# Locating the thickness of a film with (11-20) faces at which Zn2CdSe2S (P3m1) attains a target mean nearest-neighbour distance

For Zn2CdSe2S (P3m1), we seek the thickness of a film with (11-20) faces that yields a mean nearest-neighbour distance of 2.364 Å to within 0.002 Å, by means of PBEsol calculations in the unnamed code. No settings other than 4, 6, 8.1 and 10.1 Å were included in the calculations.

A first run is performed at 8.1 Å and gives 2.369 Å.

The value so far is above the target. To establish the direction of change, a second run is made at 10.1 Å, returning 2.378 Å.

The direction of the last step was incorrect. Reversing to 4 Å gives 2.341 Å.

Since the target falls between the values obtained at 4 Å and 8.1 Å, an intermediate setting, 6 Å, is chosen next. It gives 2.365 Å.

The result agrees with 2.364 Å to within the tolerance, so the search ends here, after four runs in total.